Change in volume per atom of In2Pt (antifluorite) and the pressure required for a given value

At what pressure does the change in volume per atom of In2Pt (antifluorite) reach -1.7 %, within 0.1 %? Calculations with PBEsol in VASP are used to answer this. The available runs are limited to the settings 1, 2, 3 and 4 GPa.

The initial run is made at 4 GPa and gives -3.3 %. The search began at the end of the range. That first value was too low. So the remaining settings all lie on one side. Next comes 2 GPa, which gives -1.7 %. That result lies within the tolerance, and the search is complete.